# Biaxial strain in the (001) plane as a means of setting the volume per atom of HfTiPb2O6 (Fm-3m)

The aim is to find the biaxial strain in the (001) plane at which HfTiPb2O6 (Fm-3m) has a volume per atom of 12.47 Å³, to within 0.03 Å³. Calculations were carried out with LDA in Quantum ESPRESSO. Calculations are available only at -1, 0, +1 and +2 %.

At 0 %, the initial calculation yields 12.62 Å³. So far the value is too high. It is known that stretching a crystal usually gives it more volume. The search therefore continues with -1 %, and the result is 12.45 Å³.

This result is close enough to the target, within the stated tolerance, and the search ends at this point. By interpolation between the calculated points, the value 12.47 Å³ corresponds to approximately -0.88 %.